Biaxial strain in the (001) plane required for a target band gap in ZrHfO4 (Pc)

For ZrHfO4 (Pc), the biaxial strain in the (001) plane that gives a band gap of 3.941 eV within 0.008 eV is determined with PBEsol, using VASP 6.6.1. Runs are restricted to -1, -0.5, 0, +0.5 and +1 %.

The search is started at +1 %, where 3.816 eV is obtained. 0 % was chosen next and gave 3.899 eV. It was selected because the first run, made at an extreme setting, gave a value that was too low, which leaves only the settings on one side. From a straight line through the two most recent results, the target is expected near -0.51 %. At -0.5 %, the closest available setting, 3.938 eV is obtained. This lies within the tolerance of the target, and the search is stopped here.